The task is to find the biaxial strain in the (001) plane that puts the density of Fe3Ni2 (Fmmm) at 8.35 g/cm³, with a tolerance of 0.01 g/cm³. We calculate with EAM, using LAMMPS 22 Jul 2025. The available settings are -0.5, 0, +0.5 and +1 %. There are no runs at any other setting.

Starting point: 0 %, which gives 8.41 g/cm³. The value so far is too high. Since stretching a crystal usually lowers its density, the next setting to try is +1 %, on the side that this points to. It gives 8.31 g/cm³. A straight line through the last two runs reaches the target at about +0.60 %. The nearest available setting is +0.5 %, which gives 8.36 g/cm³. This lies within the tolerance of the target, and the search is done.